Search over biaxial strain in the (010) plane for a given effective hole mass of RbNa5S6 (Amm2)

The runs below seek the biaxial strain in the (010) plane at which RbNa5S6 (Amm2) has an effective hole mass of 1.20 mₑ, within 0.01 mₑ. All of them were carried out with LDA in VASP 6.6.1. Because runs are possible only at -1.5, 0, +1.5 and +3 %, any setting outside this list lies beyond what the data set can address.

The search begins at 0 %, where the result is 1.24 mₑ.

The result is too high, but one run cannot show which way the setting should change, so the next calculation is done at +3 %. It gives 1.15 mₑ.

A linear estimate from the last two runs places the target near +1.3 %, so the next run is made at the nearest available setting, +1.5 %. It yields 1.20 mₑ.

With this the search was complete, since the result is within the tolerance.